The question was at which biaxial strain in the (110) plane the density of TiAu4 (I4/m) reached 16.31 g/cm³, within 0.02 g/cm³. It was answered with r2SCAN calculations in the unnamed plane-wave code. Runs were available for 0, +0.8, +1.6 and +2.4 %, and only for these.

The first run, at 0 %, gave 16.37 g/cm³.

The value so far was too high. Because stretching a crystal usually lowers its density, the next run used +0.8 %, which gave 16.27 g/cm³.

For the target of 16.31 g/cm³, the search stopped at the neighbouring settings 0 % and +0.8 %, whose results lay on opposite sides of it and outside the tolerance. Of these, +0.8 % came closer, with 16.27 g/cm³. A straight-line estimate between the two gave about +0.48 %.